Selecting a crystal from films that contain silicon by its work function

I search 9 films that contain silicon for a work function of 4.5 eV, within 0.1 eV, calculating each candidate in turn with PBEsol in Quantum ESPRESSO.

From earlier calculations I already have the mean nearest-neighbour distance for every candidate:

```
candidate     crystal structure                    film  mean nearest-neighbour distance (Å)
W3MoSi8(010)               Immm                   7.8 Å                                2.536
YNiSi3(100)                Cmmm                   7.8 Å                                2.395
HfTaSi(010)                Ima2                   6.3 Å                                2.590
NiSi(100)                  Pnma                  10.2 Å                                2.263
CoNiSi4(100)               Pmmn                   3.8 Å                                2.280
Ta2WSi6(001)               C222                   6.5 Å                                2.561
ZrSiSe(100)              P4/nmm                   3.6 Å                                2.513
TiMoSi2(010)             P2_1/m                   6.0 Å                                2.434
ZrTiSi2(010)                  –  8 Å, Zr at the surface                                2.629
```

In earlier results for films that contain silicon, the work function mostly went down when the mean nearest-neighbour distance went up. This guides the search. I start with ZrSiSe(100), which gives 4.7 eV. Above the target. A crystal with a larger mean nearest-neighbour distance comes next, Ta2WSi6(001) with 2.561 Å, giving 4.1 eV. Drawing a straight line through the last two points, I expect the target near a mean nearest-neighbour distance of 2.529 Å. I take W3MoSi8(010), at 2.536 Å the nearest one left, and get 4.5 eV. With this crystal the search is complete after three runs.